The question addressed here is which shear strain between [001] and [110] gives Ta2Cd2O7 (Fd-3m) a band gap of 1.97 eV, with a tolerance of 0.01 eV. The answer is obtained from PBEsol calculations in ABINIT 10.8.3. The set of admissible settings is restricted to 0, +2.25, +4.5 and +6.75 %.

Starting at 0 %, the value obtained is 2.00 eV. With the first run placed at the limit of the range and its value above the target, the choice of direction is fixed. The workflow proceeds to +4.5 %, for which the result is 1.92 eV. A linear estimate based on the last two results places the target near +1.7 %. The run is made at the closest available setting, +2.25 %, and yields 1.97 eV. The result matches the target within the tolerance, and the workflow stops after three runs.

All runs discussed in this section are collected in the following table, ordered as they were made.

```
strain (%)  band gap (eV)
0                    2.00
4.5                  1.92
2.25                 1.97
```